**Finding the strain along [110] under uniaxial stress that gives BaTiO3 (cubic perovskite) the wanted mean nearest-neighbour distance**

For BaTiO3 (cubic perovskite), the mean nearest-neighbour distance should come to 2.1515 Å, within 0.0020 Å, and the task is to find the strain along [110] under uniaxial stress that does this. Calculations are made with r2SCAN in VASP. The setup allows runs at -3.6, -2.4, -1.2 and 0 %, with no settings in between or beyond these.

Starting at 0 %, the calculation gives 2.1644 Å. So far the result is too high. It is known that stretching a crystal usually moves its atoms apart. That points to -2.4 % as the next setting, and it gives 2.1418 Å. A linear estimate from the last two points puts the target near -1.4 %. I run at -1.2 %, the closest setting, and get 2.1529 Å. With this result inside the tolerance, the search is complete after three runs.